Target: a surface energy of 1.676 J/m², within 0.020 J/m², among 10 films that contain palladium. Candidates were calculated one by one with EAM in LAMMPS.

The table gives the mean nearest-neighbour distance of each candidate, taken from earlier calculations.

| candidate | crystal structure | film | mean nearest-neighbour distance (Å) |
|---|---|---|---|
| TaPd8(100) | I4/mmm | 12.4 Å | 2.72 |
| CoNiPd2(110) | Pmm2 | 4.3 Å | 2.52 |
| Fe3Co3NiPd2(10-10) | P31m | 7.7 Å | 2.48 |
| Ag2Pd(100) | C2/m | 9.2 Å | 2.75 |
| AgAu3Pd2(010) | C2/m | 12.8 Å | 2.75 |
| Ni4Pd(100) | C2/m | 3.6 Å | 2.45 |
| Ag2Pd7(10-10) | P-31m | 8.3 Å | 2.69 |
| Ni3Pd2(100) | C2/m | 7.3 Å | 2.53 |
| MgPd2Pt5(100) | I4/mmm | 9.7 Å | 2.69 |
| Cu3Pd2(10-11) | R-3m | 9.3 Å | 2.55 |

The choice is guided by earlier results for films that contain palladium: in these, a larger mean nearest-neighbour distance usually comes with a lower surface energy.

The first candidate is Ag2Pd7(10-10), with a surface energy of 1.531 J/m².

Since the value falls short, we chose Cu3Pd2(10-11), with a smaller mean nearest-neighbour distance of 2.55 Å, and obtained 1.689 J/m².

This crystal matches the target of 1.676 J/m², and the search stops.